Which of the crystals of space group P4/mmm that contain sulfur has the wanted mean nearest-neighbour distance

The task is to find a crystal with a mean nearest-neighbour distance of 3.010 Å, within 0.030 Å, among 12 crystals of space group P4/mmm that contain sulfur. Calculations run one by one with PET-MAD-S 1.6 in UPET 0.3.1.

Already available for all candidates: the mean atomic mass.

```
candidate     mean atomic mass (u)
CdPb3Te2S2                  131.67
ZnPbTeS                     108.06
BaNa4S2I2                    60.80
WTeS6                        62.98
Pb2SeS                      131.36
LaYNi2S6                     53.76
Zn4P2S                       50.79
Pb4Te2SeS                   149.38
Sn2Pb2TeSe2S                121.18
GePb3S4                     102.81
CaPb3Se2S2                  110.47
CdSnS2                       73.81
```

Known trend for crystals of space group P4/mmm that contain sulfur: mean atomic mass and mean nearest-neighbour distance mostly rise together. The choice of candidates follows this. First: CdPb3Te2S2. Result: 3.062 Å. Too high. So the next pick has a lower mean atomic mass. Sn2Pb2TeSe2S, with 121.18 u, gives 2.993 Å. This is the crystal the search was for. The search ends.